Search over biaxial strain in the (110) plane for a given strain normal to the plane in Cd2SO (P4/mmm)

For Cd2SO (P4/mmm), the biaxial strain in the (110) plane that gives a strain normal to the plane of -0.768 %, within 0.080 %, is sought here with PBE in SIESTA 5.4.2. Calculations can be carried out only at the following settings: -1, -0.5, +0.5 and +1 %.

A first run at +0.5 % yields -0.378 %. Physically, a crystal that is stretched in a plane usually gets thinner across it. The value so far being too high, the next run uses +1 % and produces -0.742 %. The search is complete, since this value is within the tolerance.